## Which of the films that contain chromium meets a target surface energy

This search uses SevenNet-l3i5 in SevenNet to calculate the surface energy of 13 films that contain chromium, one at a time, until one comes to 1.35 J/m² within 0.08 J/m².

From previous calculations, the mean nearest-neighbour distance of every candidate is known. The table lists them.

```json
[
  {"candidate": "CrFeAs2(010)", "crystal structure": "Pmc2_1", "film": "12.1 Å", "mean nearest-neighbour distance (Å)": 2.3304},
  {"candidate": "Nb2Cr2CN(110)", "crystal structure": "P4mm", "film": "6.4 Å", "mean nearest-neighbour distance (Å)": 2.0174},
  {"candidate": "CrP(11-20)", "crystal structure": "NiAs type", "film": "4.5 Å", "mean nearest-neighbour distance (Å)": 2.2376},
  {"candidate": "Nb2CrCN2(001)", "crystal structure": "Immm", "film": "9.2 Å", "mean nearest-neighbour distance (Å)": 2.0704},
  {"candidate": "CrCS(100)", "crystal structure": "Pmn2_1", "film": "7.2 Å", "mean nearest-neighbour distance (Å)": 1.8007},
  {"candidate": "Cr2C(10-10)", "crystal structure": "P-3m1", "film": "4.9 Å", "mean nearest-neighbour distance (Å)": 1.9480},
  {"candidate": "TiCrC2(11-20)", "crystal structure": "R-3m", "film": "7.3 Å", "mean nearest-neighbour distance (Å)": 1.9985},
  {"candidate": "CrSb(11-20)", "crystal structure": "NiAs type", "film": "8.0 Å", "mean nearest-neighbour distance (Å)": 2.6848},
  {"candidate": "CrNi3(11-20)", "crystal structure": "P-6m2", "film": "3.7 Å", "mean nearest-neighbour distance (Å)": 2.3575},
  {"candidate": "CrAgSe2(11-20)", "crystal structure": "R3m", "film": "5.6 Å", "mean nearest-neighbour distance (Å)": 2.4707},
  {"candidate": "NaCrS2(11-20)", "crystal structure": "R-3m", "film": "7.1 Å", "mean nearest-neighbour distance (Å)": 2.4205},
  {"candidate": "CrSi2(0001)", "crystal structure": "P6_222", "film": "10.5 Å", "mean nearest-neighbour distance (Å)": 2.4500},
  {"candidate": "CrMo3N4(11-20)", "crystal structure": "P-6m2", "film": "4.2 Å", "mean nearest-neighbour distance (Å)": 1.9991}
]
```

Among films that contain chromium, a larger mean nearest-neighbour distance has mostly gone with a lower surface energy in earlier results. That is used here to pick candidates.

1. For the first candidate, CrSb(11-20), the calculated surface energy is 1.09 J/m².
2. Since the value falls short, we turn to CrAgSe2(11-20), with a smaller mean nearest-neighbour distance of 2.4707 Å. The result is 0.41 J/m².
3. Contrary to the rule of thumb, CrAgSe2(11-20) moved the result away from the target. Other factors besides mean nearest-neighbour distance are at work, so the search continues. Since the value falls short, we turn to CrP(11-20), with a smaller mean nearest-neighbour distance of 2.2376 Å. The result is 1.80 J/m².
4. A linear estimate from the last two results points to a mean nearest-neighbour distance of about 2.3131 Å. The closest remaining candidate is CrFeAs2(010) (2.3304 Å), which gives 1.75 J/m².
5. The result is above the target. Moving to a larger mean nearest-neighbour distance, we try CrSi2(0001) (2.4500 Å), which gives 1.40 J/m².

That is a match, which ends the search after five runs.